**Finding the right strain along [100] under uniaxial stress for a chosen transverse strain in ZrTiSi2 (Pmc2_1)**

We look for the strain along [100] under uniaxial stress that gives ZrTiSi2 (Pmc2_1) a transverse strain of −0.55 %, within 0.06 %. Each run is an LDA calculation in VASP. Runs were possible at a fixed set of settings only. These were -2, -1, +1 and +2 %.

A first calculation at +1 % gives −0.28 %. It is known that a crystal that is stretched in one direction usually shrinks across it. With the value too high, the search turns to +2 %. The result there is −0.55 %. This is close enough to the target of −0.55 %. The search stops after two runs.